I want to know at what thickness of a film with (110) faces the mean nearest-neighbour distance of BN (zinc blende) comes to 1.49 Å, within 0.01 Å, and I determine this from PBE calculations run in VASP. Runs are available only at 5.1, 9, 12.8 and 16.6 Å.

The first run, at 9 Å, gives 1.53 Å. That is too high, and one run does not tell me which direction to go, so I tried 12.8 Å next. It gives 1.54 Å. Moving that way took the result further from the target. At 5.1 Å, on the other side, I get 1.49 Å. That is within tolerance, so I stopped there.

The complete run log, in order of execution, is as follows.

\begin{tabular}{lr}
\hline
thickness (Å) & mean nearest-neighbour distance (Å) \\
\hline
9 & 1.53 \\
12.8 & 1.54 \\
5.1 & 1.49 \\
\hline
\end{tabular}